## Search for the share of Hf replaced by Zr at which HfInN2 (P4/nmm) reaches a target volume per atom

The share of Hf replaced by Zr at which the volume per atom of HfInN2 (P4/nmm) equals 12.20 Å³ within 0.01 Å³ is sought. Calculations are carried out with PBEsol in the unnamed code. The available settings are limited to 0, 25, 50, 75 and 100 %, and no runs are possible at other values.

A first calculation at 0 % yields 12.09 Å³. The first run was made at the extreme setting of the range, and the value obtained there was too low. Only settings on one side remain, so 25 % is run next. It gives 12.13 Å³. A straight line through the last two runs reaches the target at about 69 %. The nearest available setting, 75 %, is used next and gives 12.20 Å³. The search therefore ends, the target of 12.20 Å³ having been reached within the tolerance after three runs.